Task: find the biaxial strain in the (10-10) plane that brings the strain normal to the plane of MgMn5Se3S3 (P3m1) to -1.8 %. The result may deviate by 0.3 %. We compute with MACE-MPA-0 in MACE. Only the following settings can be computed: -3, -1.5, +1.5 and +3 %.

At -1.5 %, the first run yields 1.7 %. The value so far is too high. We know that a crystal that is stretched in a plane usually gets thinner across it. The next setting is therefore +3 %. It gives -3.6 %. A straight line through the last two runs reaches the target at about +1.5 %. The nearest available setting is +1.5 %. It gives -1.8 %. This is within the tolerance. The search ends.

Below is the complete list of runs, in the order in which they were done.

```
strain (%)  normal strain (%)
-1.5                      1.7
3                        -3.6
1.5                      -1.8
```